Which of the crystals that contain gallium has the Young's modulus we need

Here is how I searched 13 crystals that contain gallium for a Young's modulus of 52.86 GPa, to within 6.00 GPa. Each candidate was calculated separately with MACE-MPA-0 in MACE. From earlier calculations, the mean nearest-neighbour distance of each candidate is already known:

| candidate | structure | mean nearest-neighbour distance (Å) |
|---|---|---|
| La2TiGaO6 | P4/mmm | 2.118 |
| Ga3BP3N | Amm2 | 2.009 |
| Al3Ga4InAs8 | R3m | 2.490 |
| GaSbSe3 | Cc | 2.482 |
| Zn2GaAgO4 | P2/m | 2.032 |
| Ga3InN4 | Cm | 1.982 |
| Lu3GaO6 | Cm | 2.046 |
| Nb3Ga2Fe3C2 | P-4m2 | 2.150 |
| GaB5P6 | Cm | 1.986 |
| Ga2In2SbP3 | Cmm2 | 2.501 |
| Ga4Sb3As | P-43m | 2.587 |
| GaIn3Sb2P2 | Amm2 | 2.602 |
| La2GaCu | P4/mmm | 3.193 |

For crystals that contain gallium, previous results suggest that a larger mean nearest-neighbour distance tends to mean a lower Young's modulus, and I picked candidates accordingly. I began with Al3Ga4InAs8 and found a Young's modulus of 77.17 GPa. That was too high. I tried GaIn3Sb2P2 next, with a mean nearest-neighbour distance of 2.602 Å, which is larger, and found 55.78 GPa. That makes this the crystal I was after, matching 52.86 GPa closely enough.